The question now is at which pressure the lattice parameter c of NbSi4Ge2C3 (P3m1) reaches 16.8644 Å, to within 0.0300 Å. I answer it with PBEsol calculations in VASP. The runs I have available cover 0, 3, 6, 9 and 12 GPa and nothing in between.

My first calculation is at 0 GPa. It gives 17.2468 Å. The value so far is too high. Since pressure usually shortens the lattice parameters, I move to 3 GPa, which gives 17.0981 Å. Drawing a straight line through the last two results, I expect the target near 7.7 GPa. I take the closest available setting, 9 GPa, and get 16.8445 Å. That is within the tolerance, so I stop here.

Here I summarise all of the runs above, keeping the order in which I made them.

| pressure (GPa) | c (Å) |
|---|---|
| 0 | 17.2468 |
| 3 | 17.0981 |
| 9 | 16.8445 |